### Setting the maximum zone-centre phonon frequency without LO shift of WSeS (single layer) by biaxial strain in its plane

This search uses PBEsol in VASP to find out at which biaxial strain in its plane the maximum zone-centre phonon frequency without LO shift of WSeS (single layer) comes to 415.4 cm⁻¹, within 0.6 cm⁻¹. The available settings are limited to -1.5, -0.75, 0, +0.75 and +1.5 %.

First up is 0 %, giving 418.5 cm⁻¹. That is above the target, and a single run does not show which way to move, so a second run is made at -0.75 %. It gives 421.4 cm⁻¹. Drawing a straight line through the last two results puts the target near +0.80 %. We run the nearest available setting, +0.75 %, and get 415.5 cm⁻¹. That is within tolerance of the target, so the search stops here after three runs.